**Screening of crystals that contain indium for a chosen elastic constant C11**

The aim is to identify, among 9 crystals that contain indium, one with an elastic constant C11 of 72 GPa (within 5 GPa), calculating candidates one after another with PBEsol in the unnamed plane-wave code.

For reference, the table below lists the volume per atom of all candidates, taken from earlier calculations.

```
candidate,structure,volume per atom (Å³)
InNiCu2,P4/mmm,13.2
InNi2Ag,Heusler,14.0
In2AgBiSe2,I-4m2,30.6
InAgSn,R3m,22.6
LiInTe2,I-42d,32.4
Mg2InAgS4,I-42m,23.2
InCu6Sn,P-6m2,13.7
ScIn5N6,P31m,15.2
In6SbAs3P2,P3m1,28.2
```

Earlier results for crystals that contain indium show that those with a larger volume per atom mostly have a lower elastic constant C11. This trend guided the choice of candidates. For ScIn5N6, the first candidate, the result is 212 GPa. As the value is above the target, LiInTe2 is chosen next for its larger volume per atom of 32.4 Å³, and it gives 33 GPa. A straight line through the last two results puts the target at a volume per atom of about 28.7 Å³. Of the remaining candidates, In6SbAs3P2 comes nearest (28.2 Å³) and gives 91 GPa. Joining the last two results by a straight line gives an estimated volume per atom of about 29.6 Å³, and In2AgBiSe2, with 30.6 Å³, is the closest candidate left. Its result is 70 GPa. Because this result lies within the tolerance, this crystal is the one sought, identified after four runs.